The aim of this series is to determine at which share of Pt replaced by Au the density of SrPtAs (P6_3/mmc) reaches 7.94 g/cm³, within 0.01 g/cm³. Calculations with PBE in the unnamed plane-wave code are used to answer this. It should be noted that results can be obtained only at 0, 25, 62.5, 75 and 100 %.

The initial run was made at 25 % and produced 8.07 g/cm³. This value is too high, and a single run does not show in which direction to proceed. A second run was therefore made at 0 %, giving 8.18 g/cm³. A straight line through the last two runs reaches the target at about 55 %. The nearest available setting is 62.5 %, which gave 7.93 g/cm³. The search is therefore complete, having required three runs in total.